Finding the pressure that gives PbS (CsCl type) the wanted Fermi velocity

I want to find the pressure at which the Fermi velocity of PbS (CsCl type) reaches 5.2 ×10⁵ m/s, within 0.1 ×10⁵ m/s, using vdW-DF3-opt1 calculations in Quantum ESPRESSO 7.5. I can only run the calculations at 0, 1.5, 3 and 6 GPa.

I started at 0 GPa and got 4.7 ×10⁵ m/s. My starting point was already at the end of the range, and the result there was too low. That leaves only one direction to go, so the next run was 1.5 GPa, which gave 5.0 ×10⁵ m/s. A straight line through the last two runs reaches the target at about 2.5 GPa. The nearest setting available is 3 GPa, which gives 5.2 ×10⁵ m/s. Good enough: the result is within tolerance, and I made three runs in total.